The task is to set the pressure so that the minimum direct gap of MgSnBi2O6 (Cm) is 3.04 eV, give or take 0.01 eV. We use PBE calculations in the unnamed plane-wave code. The runs are limited to 0, 2.5, 5 and 7.5 GPa.

The first run is at 0 GPa. It gives 3.13 eV.

The search started at one end of the range, and the result was too high. That leaves only the settings on one side. I chose 5 GPa for the next run. The result was 3.04 eV. This result is within the tolerance. The search took two runs in total.